Among 13 crystals that contain chromium, the aim is to find one with an elastic constant C33 of 86.6 GPa, within 20.0 GPa. The elastic constant C33 is calculated with SevenNet-l3i5 in SevenNet 0.13.0, one candidate at a time. Previous calculations have determined the mean nearest-neighbour distance of all candidates. The table gives these results.

| candidate | structure | mean nearest-neighbour distance (Å) |
|---|---|---|
| CrInFeCu | P4mm | 2.55 |
| ZrHfCrN3 | P3m1 | 2.17 |
| Cr3NiBi4 | P-3m1 | 2.83 |
| ZrCrN2 | P-3m1 | 2.16 |
| CrAl5CuW | P4/mmm | 2.65 |
| CrMo3N4 | P-3m1 | 2.15 |
| CrAlMo | I4mm | 2.61 |
| NbCrSi3C5 | P3m1 | 1.92 |
| MnCrS2 | P4/mmm | 2.52 |
| Ti4Cr2AlSn | R-3m | 2.65 |
| MnCrAs2 | P-3m1 | 2.52 |
| TaCrN2 | P-3m1 | 2.09 |
| NbCrWN3 | R32 | 2.13 |

Earlier results for crystals that contain chromium show that the mean nearest-neighbour distance and the elastic constant C33 mostly move in opposite directions. This trend guides the choice of candidates.

1. First, NbCrWN3 is examined. Its elastic constant C33 is 545.7 GPa.
2. The target lies below this value. The next crystal should have a larger mean nearest-neighbour distance, and Cr3NiBi4, at 2.83 Å, is chosen. Its result is 84.4 GPa.

This crystal is therefore the one sought, and the search ends.